Calculations with PBEsol in Quantum ESPRESSO 7.5, carried out for one candidate at a time, are used to find which of 14 crystals that contain lithium has a volume per atom of 8.7 Å³ within 0.7 Å³.

For each candidate, the mean atomic mass is available in advance:

| candidate | structure | mean atomic mass (u) |
|---|---|---|
| Li2GaAu | F-43m | 70 |
| Li3TaO4 | I4/mmm | 33 |
| LiTlSe2 | I-42d | 92 |
| LiAgSe | P4/mmm | 65 |
| LiAgH2O2 | Pma2 | 25 |
| Li2VMn3O8 | R-3m | 26 |
| LiAgSnN2 | P-4m2 | 52 |
| LiNbS2 | P6_3/mmc | 41 |
| CaLiAlHg | F-43m | 69 |
| LiInSe2 | I-42d | 70 |
| LiAlAgAu | F-43m | 85 |
| LiInPtPb | F-43m | 131 |
| Li4Sb3Br3 | Cm | 63 |
| Li2HfO3 | C2/c | 40 |

Earlier results for crystals that contain lithium show that those with a higher mean atomic mass mostly have a larger volume per atom. This trend guides the choice of candidates.

For the first candidate, Li2GaAu, the calculation gives 14.4 Å³. The value lies above the target. The search therefore moves to LiNbS2, with a lower mean atomic mass of 41 u, and obtains 15.3 Å³. Contrary to the guide, the result for LiNbS2 lies further from the target. The mean atomic mass alone does not decide the outcome, so the search proceeds. A result above the target calls for a crystal with a lower mean atomic mass. The next candidate, LiAgH2O2 (25 u), gives 9.2 Å³. This crystal thus meets the target of 8.7 Å³ within the tolerance and ends the search after three runs.